### Finding the share of As replaced by P that gives GaInAs2 (Amm2) its target lattice parameter b

We want the share of As replaced by P at which the lattice parameter b of GaInAs2 (Amm2) comes to 16.4050 Å, give or take 0.0100 Å. Calculations with PET-OMAD-S+D3(BJ) in UPET should tell us. Keep in mind that the calculations can only be done at 0, 12.5, 62.5, 87.5 and 100 %.

Our first run is at 12.5 %. It comes out at 16.3792 Å.

That is too low, and one run does not show which way to move, so the second run goes at 62.5 %. It gives 16.0764 Å.

Wrong direction. We turn around and run 0 %, which gives 16.4477 Å.

No setting hits the target. The target of 16.4050 Å falls between the results for 0 % and 12.5 %, but neither lands within the tolerance. The closest is 12.5 %, at 16.3792 Å. A straight line between the two puts the target at roughly 8 %.